## Mean nearest-neighbour distance among crystals of space group Cm

The target is a mean nearest-neighbour distance of 2.7149 Å, within 0.0300 Å, among 10 crystals of space group Cm. Each candidate is calculated in turn with SevenNet-0, using SevenNet. For every candidate the mean atomic mass is already available:

| candidate | mean atomic mass (u) |
|---|---|
| LaAl2Bi5O12 | 71.49 |
| Al3Ga3Sb2As4 | 69.44 |
| Ge2Sb2Te3Se2 | 103.28 |
| Hf3Nb3CrN7 | 68.87 |
| Al2GaInAsP3 | 50.79 |
| Mg3ZnCdO5 | 33.07 |
| Sc3CoBC3 | 30.08 |
| VMo2Si5Ge | 50.66 |
| GaInB2N4 | 32.77 |
| GaCdCuS3 | 56.98 |

In earlier results for crystals of space group Cm, crystals whose mean atomic mass is higher mostly had a larger mean nearest-neighbour distance. The search follows this rule within the family.

Starting with Hf3Nb3CrN7 gives 2.1257 Å. With the result too low, Ge2Sb2Te3Se2 is chosen for its higher mean atomic mass of 103.28 u. It returns 2.7248 Å. This is the crystal the search was looking for, found after two runs.